### Searching crystals that contain gallium for a chosen band gap

We search among 12 crystals that contain gallium for one with a band gap of 1.460 eV. A difference of 0.060 eV is allowed. Each candidate is calculated in turn with TASK in GPAW 26.7.0. Before these calculations, all structures had been relaxed with PBE.

Each candidate's mean atomic mass is known in advance. It is listed below.

| candidate | structure | mean atomic mass (u) |
|---|---|---|
| AlGaIn2As2P2 | Pm | 67.27 |
| GaN | zinc blende | 41.87 |
| Ga4Tl4Te6SeS | Amm2 | 123.32 |
| GaAl3As4 | Pm | 56.29 |
| Ga4As3P | P-43m | 66.83 |
| GaN | NiAs type | 41.87 |
| Ga3SbAs2 | Cm | 80.13 |
| Ga2InP3 | R3 | 57.86 |
| Ga2InN3 | Immm | 49.38 |
| Ga7Sb3P4 | Cm | 69.80 |
| GaInAsP | P-4m2 | 72.61 |
| GaInO3 | Cm | 46.51 |

Earlier results hold a useful hint for crystals that contain gallium. Those with a higher mean atomic mass tend to have a smaller band gap. So the mean atomic mass guides the search.

1. The search begins with Ga4As3P, which gives 1.616 eV.
2. The result is too high. A crystal with a higher mean atomic mass should help. We choose Ga7Sb3P4, at 69.80 u, and get 1.034 eV.
3. The value is below the target. Next comes AlGaIn2As2P2, whose mean atomic mass is lower at 67.27 u. The result is 1.497 eV.

We have found a match. AlGaIn2As2P2 gives 1.497 eV.